# The volume per atom of ScGaN2 (P-4m2) as a function of strain along [100] under uniaxial stress

The aim here is to find the strain along [100] under uniaxial stress that gives ScGaN2 (P-4m2) a volume per atom of 13.23 Å³, within 0.01 Å³. I ran the calculations with PET-OMat-S in UPET 0.3.1. Runs can be done at 0, +1.5, +3 and +4.5 % and at no other setting.

My first run was at +4.5 %. It gave 13.45 Å³. The value so far is too high. Since stretching a crystal usually gives it more volume, I moved to +3 %, which gave 13.39 Å³. Drawing a straight line through the last two results, I expected the target near -1.0 %. The closest setting I could use was 0 %, which gave 13.23 Å³. Since this lies within the tolerance, no further runs were needed. The search took three runs in total.